Searching crystals that contain titanium for a target electronic permittivity

Search among 11 crystals that contain titanium for an electronic permittivity of 3.160 within 0.100, calculating one candidate at a time with PBE in VASP 6.6.1.

Minimum direct gap for each candidate, from earlier calculations:

| candidate | minimum direct gap (eV) |
|---|---|
| CaTi2PbO6 (Amm2) | 2.5 |
| HfTiO4 (I-4m2) | 2.5 |
| TiO2 (P3_121) | 3.4 |
| TiO2 (I4_1/amd) | 2.4 |
| TiGe2O6 (C2) | 4.1 |
| ZrHf2TiO8 (P-42m) | 3.4 |
| SrTi2PbO6 (Pmm2) | 2.9 |
| Hf2TiO6 (Immm) | 1.6 |
| BaMgTi2O6 (Amm2) | 3.2 |
| Ca2ZrTiO6 (Pmm2) | 3.2 |
| CaTiO3 (I4/mcm) | 2.3 |

The choice is guided by earlier results for crystals that contain titanium: where the minimum direct gap is larger, the electronic permittivity is mostly lower. Beginning with SrTi2PbO6, the result is 5.387. This is too high, so a crystal with a larger minimum direct gap is taken next: TiO2 (P3_121), whose minimum direct gap is 3.4 eV. It gives 3.657. The result is too high, so TiGe2O6 follows, its minimum direct gap larger at 4.1 eV. Result 3.201. This is the crystal sought, found after three runs.